We searched for the biaxial strain in the (10-10) plane at which TaMoN2 (P6_3/mmc) had a volume per atom of 10.55 Å³, allowing a deviation of 0.02 Å³. All runs used PBE in VASP 6.6.1. We restricted ourselves to -1.5, -0.75, 0, +0.75 and +1.5 %, because no calculations could be carried out at any other setting.

As a starting point we chose +1.5 %. The result was 10.77 Å³. We were too high at this stage. Since stretching a crystal usually gives it more volume, we moved to +0.75 %, on the side that should correct this. That run gave 10.66 Å³.

Using a linear estimate from the last two runs, we expected the target at about 0.00 %. The run at 0 %, the nearest available setting, gave 10.54 Å³. This was within the tolerance, so the search stopped here.